## MoO3 (P2_1/m): finding the strain along [100] under uniaxial stress that gives the wanted band gap

Here the goal is a band gap of 6.686 eV for MoO3 (P2_1/m), within 0.070 eV, and the setting to vary is strain along [100] under uniaxial stress. All runs use M08-SO in VASP 6.6.1. For the structures themselves, a prior relaxation with r2SCAN+rVV10 was used. Settings other than -3, -1.5, 0, +1.5 and +3 % could not be run, so only those values are covered.

At 0 %, the first calculation comes out at 6.365 eV. The result falls short, but one point can't tell which way to move. At -3 %, the second run gives 5.623 eV. Based on a straight line through the previous two runs, about +1.3 % should do it. Running at +1.5 %, the nearest option, gives 6.688 eV. That matches 6.686 eV within tolerance, so the search is done.